**Searching crystals that contain aluminium for a wanted estimated Vickers hardness**

Among 13 crystals that contain aluminium, the one with an estimated Vickers hardness of 11.8 GPa is to be found, to within 0.5 GPa. The candidates are calculated one at a time in UPET with PET-OMAD-S. The table below gives the volume per atom for each candidate, as obtained in earlier calculations.

```
candidate     structure  volume per atom (Å³)
AlB3As2P2           R3m                  14.6
AlGa7Sb2As6          R3                  22.1
GaAlN2            P-4m2                  10.9
AlB3P4             P3m1                  13.4
Al2AsP            P-4m2                  21.6
AlGa2InSbAs3         Cm                  25.5
Al2GaPN2             Cm                  13.4
Al3SbAsP           Imm2                  23.9
Al2Ga3InP6         P3m1                  21.1
Al4GaIn2N7         Imm2                  11.9
Al4SbAs2P           R3m                  23.6
Al5GaN6              Pm                  10.6
AlIn3Sb2As2          C2                  29.8
```

Among crystals that contain aluminium, a larger volume per atom has mostly been found together with a lower estimated Vickers hardness in earlier results. The search is guided by this rule.

To begin with, the estimated Vickers hardness of AlB3P4 is calculated. It is 12.8 GPa. The value is too high. The next candidate is therefore AlB3As2P2, whose volume per atom of 14.6 Å³ is larger, and 11.9 GPa is found for it. This result lies within the tolerance, and the search among the crystals is stopped here after two runs.